The strain normal to the plane of Ni4Si3Ge (Pm) is to reach -2.651 % within 0.300 %. The biaxial strain in the (001) plane needed is found by calculations with LDA in CP2K. Only the settings -2.4, -1.2, +1.2 and +2.4 % are available for runs.

At -1.2 %: 1.382 %. +1.2 % comes next, because the value is too high and a crystal that is stretched in a plane usually gets thinner across it. It yields -1.304 %. A straight line through the last two results points to about +2.4 %. The nearest setting, +2.4 %, gives -2.591 %. The search is complete after three runs, as this result lies within tolerance.